**Worked example: which of the crystals of space group Pmn2_1 has the wanted maximum atomic spin moment**

Problem: which of 12 crystals of space group Pmn2_1 has a maximum atomic spin moment of 1.944 μB, within 0.060 μB? We calculate the maximum atomic spin moment one candidate at a time, with r2SCAN in VASP. Before these calculations, all structures had been relaxed with PBEsol.

For each candidate, the density of states near the Fermi level is known from earlier work. We list them here.

| candidate | DOS within 0.2 eV of the Fermi level (states/eV per atom) |
|---|---|
| VTeO | 0.32 |
| HfMnSi2 | 0.62 |
| NbMnSi2 | 0.42 |
| FeSbTeC | 0.56 |
| ZrMnSi2 | 0.56 |
| Mn2GaB | 0.45 |
| VCoAs2 | 0.15 |
| VNiAs2 | 0.36 |
| MgCuO2 | 0.43 |
| Mn2GeB | 0.51 |
| TiMnSi2 | 0.64 |
| FeBiBr | 0.51 |

For crystals of space group Pmn2_1, earlier results link the density of states near the Fermi level to the maximum atomic spin moment. A higher density of states near the Fermi level mostly comes with a larger maximum atomic spin moment. The search follows this trend.

We start with FeSbTeC. The calculation gives 2.623 μB. We are above the target. We therefore move to a lower density of states near the Fermi level. The candidate NbMnSi2 has 0.42 states/eV per atom and gives 2.089 μB. The linear estimate gives a density of states near the Fermi level of 0.38 states/eV per atom. The best match left is VNiAs2, at 0.36 states/eV per atom. The calculation gives 1.173 μB. The results so far, together with the rule that guided the search, place the wanted crystal at a density of states near the Fermi level between 0.36 states/eV per atom and 0.42 states/eV per atom. None of the untried candidates has a density of states near the Fermi level in that range. The closest result was that of NbMnSi2, at 2.089 μB. The search therefore ends here without a match.